The search covers 10 crystals of space group I2_13. Target: a lattice parameter a of 8.66 Å, within 0.06 Å. Each run is one PBE calculation in VASP for one candidate.

For every candidate, we already know the mean atomic mass:

```
candidate     mean atomic mass (u)
La5Mn3In2                      109
La5V2Ru3                       110
La5Al2Co3                       93
Pt3Sb2Se2                      141
La5Al2Fe3                       92
Hg3S2Cl2                       105
Ho5Al2Fe3                      105
Ho5Mn3Ga2                      113
La2Tm3Ga2Co3                   110
La5In2Ni3                      110
```

Among crystals of space group I2_13, earlier results link mean atomic mass and lattice parameter a: those with a higher mean atomic mass mostly have a smaller lattice parameter a. This helps us pick.

We start with La5Mn3In2. The result is 10.35 Å.

The result is above the target. Next: a crystal with a higher mean atomic mass, namely Ho5Mn3Ga2 (113 u). Result: 9.60 Å.

Since the result is too high, we choose a crystal with a higher mean atomic mass. This is Pt3Sb2Se2, at 141 u. Its result is 8.48 Å.

Result: no match. By the search rule and the data so far, the mean atomic mass should lie between 113 u and 141 u. The remaining candidates all fall outside this range. Closest result: Pt3Sb2Se2, with 8.48 Å.